# Selecting a crystal from crystals that contain silver by its maximum zone-centre phonon frequency without LO shift

I search 10 crystals that contain silver for a maximum zone-centre phonon frequency without LO shift of 558.15 cm⁻¹, within 20.00 cm⁻¹, calculating each candidate in turn with MACE-MPA-0 in MACE 0.3.16.

I list below the known mean nearest-neighbour distance of the candidates, as obtained in earlier calculations.

| candidate | mean nearest-neighbour distance (Å) |
|---|---|
| NiCu2Ag (P4mm) | 2.556 |
| Al2Ni2CuAg (Amm2) | 2.460 |
| NaAgIBr (R3m) | 2.984 |
| InAgGe2O6 (R-3) | 2.021 |
| Ga2Cu3Ag3 (P-6m2) | 2.722 |
| Mg2AlAgS4 (I-42m) | 2.360 |
| Ag6IClO2 (P4/mmm) | 2.456 |
| ZnAgP2HO7 (P-1) | 1.557 |
| GaCd2AgO4 (P2/m) | 2.158 |
| LiAgSb2O6 (R32) | 2.056 |

In earlier results for crystals that contain silver, the maximum zone-centre phonon frequency without LO shift mostly went down when the mean nearest-neighbour distance went up. This guides the search.

For Ag6IClO2, the first candidate, the maximum zone-centre phonon frequency without LO shift comes out as 372.60 cm⁻¹.

Below the target. A crystal with a smaller mean nearest-neighbour distance comes next, GaCd2AgO4 with 2.158 Å, giving 471.69 cm⁻¹.

The straight line through the last two results crosses the target at a mean nearest-neighbour distance near 1.898 Å. The nearest candidate still open is InAgGe2O6, with 2.021 Å, and its result is 555.51 cm⁻¹.

This crystal meets the target, and I end the search.